We want the biaxial strain in the (001) plane at which WSiGe (Cmmm) has a strain normal to the plane of -1.5 %. A deviation of up to 0.2 % is acceptable. The calculations use SevenNet-l3i5 in SevenNet. Only the settings -2.4, -1.2, +1.2 and +2.4 % are open to us.

We begin at -2.4 %. The result is 1.8 %. At this point the value is too high. A known fact helps here: a crystal that is stretched in a plane usually gets thinner across it. It points the search toward +1.2 %. The value for +1.2 % is -0.8 %. By a linear estimate, the target lies at about +2.2 %. The nearest setting available is +2.4 %, which yields -1.6 %. This meets the target within the tolerance. The search took three runs.